### Screening crystals of space group P3m1 for a target Debye temperature

The aim is to find, among 14 crystals of space group P3m1, one with a Debye temperature of 458.4 K, within 20.0 K. We calculate the Debye temperature for one candidate at a time with PET-OMAD-S in UPET. The candidates and their known values of mean atomic mass are listed below.

```
candidate	mean atomic mass (u)
CaMgCdSb2	84.06
MgZnO2	30.42
CaMgTe2	79.90
HfTi2Mo3N6	53.84
AuPdSnSb	135.97
Mg3Zn3TeS5	46.41
MgZnCd2S4	55.34
Mg3Te2Se	67.85
NbVSi	57.31
Zn2CdO3	48.53
Al2B6AsP7	25.66
KNa5Sb2	49.70
InB2SbP2	53.36
BeCd2TeSe2	86.56
```

The choice is guided by earlier results for crystals of space group P3m1, where the Debye temperature is mostly lower when the mean atomic mass is higher.

A first calculation for CaMgTe2 gives a Debye temperature of 117.9 K. Too low. We move to a lower mean atomic mass and try Al2B6AsP7 (25.66 u), which gives 673.4 K. The last two results, joined by a straight line, point to a mean atomic mass near 46.65 u. Of the remaining crystals, Mg3Zn3TeS5 fits best (46.41 u). Its result is 289.9 K. Drawing a straight line through the last two points, the target should sit near a mean atomic mass of 37.29 u. MgZnO2 is nearest among those left, with 30.42 u, and comes out at 453.8 K. This is the crystal the search was after, found after four runs.